Tuning the maximum zone-centre phonon frequency without LO shift of CdCN2 (R-3m) by biaxial strain in the (0001) plane

The task is to find the biaxial strain in the (0001) plane that brings the maximum zone-centre phonon frequency without LO shift of CdCN2 (R-3m) to 2012 cm⁻¹ within 1 cm⁻¹. To this end, calculations were performed with PBEsol in the unnamed code. The runs are restricted to -1, -0.5, 0, +0.5 and +1 %, and no other settings are available.

The initial run was made at 0 % and produced 2017 cm⁻¹. This value is too high, and a single run does not show in which direction to proceed. A second run was therefore made at -1 %, giving 2027 cm⁻¹.

A straight line through the last two runs reaches the target at about +0.50 %. The nearest available setting is +0.5 %, which gave 2012 cm⁻¹. The search is therefore complete, having required three runs in total.

The following table records each of these runs in the sequence in which it was performed.

```
strain (%)  max. phonon at Γ, no LO shift (cm⁻¹)
0                                           2017
-1                                          2027
0.5                                         2012
```